Setting the density of SrSi2 (I4_1/amd) through the biaxial strain in the (110) plane

The target is a density of 3.51 g/cm³ for SrSi2 (I4_1/amd), with a tolerance of 0.02 g/cm³. The biaxial strain in the (110) plane is varied between runs, each calculated with PBE in VASP 6.6.1. At settings other than -3, -1.5, 0, +1.5 and +3 %, no runs could be done.

The calculation at +1.5 % serves as a starting point and gives 3.39 g/cm³. The current result is too low, and stretching a crystal usually lowers its density. This fixes the side on which the next setting is chosen. At 0 % the calculation gives 3.46 g/cm³.

Drawing a straight line through the two most recent results gives an estimate of about -1.1 %. At the nearest available setting, -1.5 %, the value is 3.54 g/cm³. The settings -1.5 % and 0 % are adjacent, and the target of 3.51 g/cm³ lies between their results, but neither result falls within the tolerance. The closer of the two is -1.5 %, with 3.54 g/cm³. Linear interpolation between them reaches the target at about -0.9 %.